Which of 13 crystals that contain magnesium has an elastic constant C12 of 92 GPa, within 4 GPa? The elastic constant C12 is calculated for one candidate at a time with PBEsol in VASP. Earlier calculations give the following mean nearest-neighbour distances for the candidates.

```
candidate	structure	mean nearest-neighbour distance (Å)
MgZnAl4O8	F-43m	1.923
Mg4TeSe3	P-43m	2.608
MgCd4Se5	I-4m2	2.617
MgSnN2	R-3m	2.226
Mg2Ag	I4/mmm	2.826
MgCdSe2	R3m	2.588
MgZnNF	P-6m2	2.027
MgZn	P4/mmm	2.821
CsMg4AsN2	P4/mmm	2.397
Mg3BiH3	Pm-3m	2.642
CsKMgSe2	P-4m2	2.977
MgO	zinc blende	1.980
BaMg2Bi2	P-3m1	3.069
```

The choice is guided by earlier results for crystals that contain magnesium, in which the elastic constant C12 is mostly lower where the mean nearest-neighbour distance is larger.

CsMg4AsN2 is taken first and gives 24 GPa. To raise the result, MgZnAl4O8, with a smaller mean nearest-neighbour distance of 1.923 Å, is calculated next: 156 GPa. A straight line through the last two results puts the target at a mean nearest-neighbour distance of about 2.153 Å. Of those left, MgSnN2 comes nearest (2.226 Å) and gives 93 GPa. The search ends here, as this crystal fulfils the requirement.